Search over strain along [0001] under uniaxial stress for a prescribed mean nearest-neighbour distance of Al5GaN6 (P31m)

Objective: find the strain along [0001] under uniaxial stress at which the mean nearest-neighbour distance of Al5GaN6 (P31m) reaches 1.892 Å within 0.001 Å. Each run is a PBEsol calculation in VASP 6.6.1. Runs are available only at the following settings: -4.5, -3, -1.5 and 0 %.

Run 1, at 0 %: 1.895 Å.

As stretching a crystal usually moves its atoms apart, a value that is too high indicates on which side to continue. The next run uses −1.5 % and yields 1.892 Å.

The result agrees with the target of 1.892 Å within the tolerance. The search is complete after two runs.